A crystal with a transverse speed of sound of 2.760 km/s, within 0.080 km/s, was sought among 11 crystals of three elements. The transverse speed of sound was calculated for one candidate after another with MACE-MPA-0 in MACE 0.3.16.

For each candidate, the mean atomic mass, which was known beforehand, is given in the following table.

<table>
<tr><th>candidate</th><th>mean atomic mass (u)</th></tr>
<tr><td>TiBiO3 (R3m)</td><td>60.97</td></tr>
<tr><td>AlInO3 (Cc)</td><td>37.96</td></tr>
<tr><td>Ti3CN2 (P2_1/m)</td><td>30.60</td></tr>
<tr><td>ScNiSb (half-Heusler)</td><td>75.14</td></tr>
<tr><td>Lu2Ti2O7 (Fd-3m)</td><td>50.70</td></tr>
<tr><td>CoAgRu2 (P6/mmm)</td><td>92.24</td></tr>
<tr><td>In3AgAu (C2)</td><td>129.86</td></tr>
<tr><td>Sn3Pb4Te7 (C2/m)</td><td>148.44</td></tr>
<tr><td>Hf3V2N5 (R-3m)</td><td>70.74</td></tr>
<tr><td>ZnSnSb2 (I-42d)</td><td>106.90</td></tr>
<tr><td>KBiO3 (R-3)</td><td>59.21</td></tr>
</table>

Among crystals of three elements, earlier results indicate that the transverse speed of sound is mostly lower where the mean atomic mass is higher. This served as a guide in the search. The first candidate taken was Lu2Ti2O7, and its transverse speed of sound came out as 3.692 km/s. The result exceeded the target, and ScNiSb, whose mean atomic mass was 75.14 u, was chosen for its higher mean atomic mass. It gave 3.183 km/s. From a straight line through the last two results, a mean atomic mass of about 95.45 u would be needed. CoAgRu2, with 92.24 u, is the closest of those left and gave 2.303 km/s. The search has been stopped without a match. From the results so far and the rule that guided the search, the wanted crystal should have a mean atomic mass between 75.14 u and 92.24 u, but none of the untried candidates falls in that range. The closest result was that of ScNiSb, with 3.183 km/s.